Target Poisson's ratio of MgO (rock salt): scan in pressure

This section finds the pressure giving MgO (rock salt) a Poisson's ratio of 0.192, within 0.001, using PBEsol calculations in Quantum ESPRESSO 7.5. Calculations are available only at 0, 3, 6 and 9 GPa.

A first calculation at 0 GPa gives 0.186.

Result of the first run, at an extreme setting: too low. Settings on one side are therefore excluded, and 3 GPa is run next. It gives 0.192. With 0.192 at 3 GPa, the target of 0.192 is met after two runs.